The task is to find the biaxial strain in the (001) plane that brings the density of Li2GaRh (F-43m) to 5.874 g/cm³, within 0.009 g/cm³. Each run is a rev-vdW-DF2 calculation in CP2K. Runs are available only at -2.4, -1.2, 0, +1.2 and +2.4 %.

The search starts at -1.2 %, which gives 5.834 g/cm³.

So far the value is too low. We know that stretching a crystal usually lowers its density. The search therefore moves to -2.4 %. The result is 5.869 g/cm³.

This falls within the tolerance. No further runs are needed.